At which biaxial strain in the (11-20) plane does the electronic permittivity of SiC (P6_3mc) reach 7.17, within 0.01? I ran PBEsol calculations in VASP to find out. The settings we could run are -1, 0, +1 and +2 %. Nothing in between was computed.

The first calculation, at 0 %, gives 7.21.

Above target. To see which way to go, the next run is at +2 %, with 7.32.

A straight line through the last two runs reaches the target at about −0.7 %. The nearest available setting is −1 %, which gives 7.17.

This one is inside the tolerance, and the search ends with three runs.